Which of 12 crystals that contain niobium has a density of 6.768 g/cm³, within 0.200 g/cm³? The density is calculated with PBE in VASP 6.6.1, one candidate at a time.

Known values of the mean atomic mass for the candidates are listed here.

| candidate | structure | mean atomic mass (u) |
|---|---|---|
| Ta4Nb2N3 | C2/m | 105.74 |
| Ti4NbRuC3N3 | Pm | 38.62 |
| NbWMoC3 | P-6m2 | 68.12 |
| TaNbSi | P3m1 | 100.65 |
| NbBi | I4_1md | 150.94 |
| Zr2NbN3 | I4/mmm | 52.90 |
| Nb3Co3Ru5Mo | Pmm2 | 88.07 |
| TiTa2Nb2MoN6 | P-6 | 64.63 |
| TaNbN2 | P-62m | 75.47 |
| NbGeAsO6 | P312 | 37.38 |
| Nb2Mo2CN3 | P2/m | 53.97 |
| SrNbRu2Si2 | P4mm | 73.14 |

Earlier results hold a useful trend for crystals that contain niobium. Their densities mostly rise with their mean atomic masses, so a higher mean atomic mass points to a higher density, and this guides the choice.

1. Starting with TiTa2Nb2MoN6, the density comes out as 9.487 g/cm³.
2. Too high, so we move to a lower mean atomic mass. For NbGeAsO6, with 37.38 u, the result is 4.920 g/cm³.
3. Linear estimate for the mean atomic mass: about 48.41 u. The nearest remaining candidate, Zr2NbN3 at 52.90 u, gives 7.507 g/cm³.
4. Above the target: the next choice is Ti4NbRuC3N3, with a lower mean atomic mass of 38.62 u, giving 6.267 g/cm³.

Outcome of the search: no crystal found. The guiding rule, applied to the data collected, narrows the mean atomic mass of the wanted crystal to the range from 38.62 u to 52.90 u. No candidate left untried has a mean atomic mass inside it. Closest so far: Ti4NbRuC3N3, at 6.267 g/cm³.